We next determine the pressure that gives FeCoNi2 (R3m) a lattice parameter c of 19.492 Å, within 0.010 Å, through a series of PET-OMat-S calculations in UPET. Runs are available at 0, 1.5, 3 and 6 GPa and at no other settings.

A first run at 0 GPa returns 19.542 Å.
The value so far is too high. Since pressure usually shortens the lattice parameters, the next run moved to 1.5 GPa, which gave 19.487 Å.
This is close enough to 19.492 Å to satisfy the tolerance, and the search stops at this point.
An interpolation between the runs places a value of exactly 19.492 Å at roughly 1.36 GPa.